Which crystal should we pick? The candidates are 9 crystals of space group Cm. The goal is a minimum direct gap of 1.362 eV, within 0.100 eV. We compute the minimum direct gap of each candidate separately, with PBEsol in the unnamed code.

Before we start, here is the formation energy of each candidate, taken from earlier calculations.

| candidate | formation energy (eV/atom) |
|---|---|
| YGa3N4 | -0.691 |
| ZnSiO3 | -2.053 |
| Al4AsP3 | -0.539 |
| ScGa2B3N6 | -0.702 |
| AlGa4InAs2P4 | -0.358 |
| BaZr2PbO6 | -2.948 |
| Ga5InP6 | -0.366 |
| Al2SiGeO7 | -2.599 |
| YScTa2O8 | -3.193 |

For crystals of space group Cm, past results show a trend. When the formation energy is higher, the minimum direct gap is mostly smaller. We let this guide the search. First up: BaZr2PbO6. We get a minimum direct gap of 3.765 eV. Too high, so the next pick has a higher formation energy. That is Al4AsP3, at -0.539 eV/atom, and it comes out at 1.590 eV. Above the target, so the next candidate should have a higher formation energy. AlGa4InAs2P4, at -0.358 eV/atom, gives 1.188 eV. A linear estimate gives a formation energy of about -0.436 eV/atom. We choose Ga5InP6, whose formation energy of -0.366 eV/atom is the closest remaining. The calculation gives 1.347 eV. So this is the crystal that matches the target of 1.362 eV. The search ends.